Mean nearest-neighbour distance of crystals of space group Fm-3m: search for a target value

Calculations with SevenNet-0 in SevenNet 0.13.0 determine the mean nearest-neighbour distance of 11 crystals of space group Fm-3m, one at a time, until one comes to 2.434 Å, within 0.010 Å.

The mean atomic mass is already known for each candidate:

```
candidate   mean atomic mass (u)
K2NiAgF6                      36
Ba2ZrTaO6                     64
Cs2LiLaF6                     53
Sr2CrSnO6                     44
Ca2MgSO6                      23
Sr2CrGeO6                     40
Ba2NbSnO6                     58
Sr2CrPbO6                     53
CaNb2O6                       36
Cs2AgAsCl6                    66
BaCaTi2O6                     37
```

The choice among crystals of space group Fm-3m is guided by earlier results. Within crystals of space group Fm-3m, a higher mean atomic mass mostly comes with a larger mean nearest-neighbour distance.

The first candidate is Ca2MgSO6, with a mean nearest-neighbour distance of 1.927 Å. The result falls short of the target. Cs2LiLaF6, whose mean atomic mass is higher at 53 u, follows and gives 2.434 Å. The search ends with this crystal, which meets the target of 2.434 Å after two runs.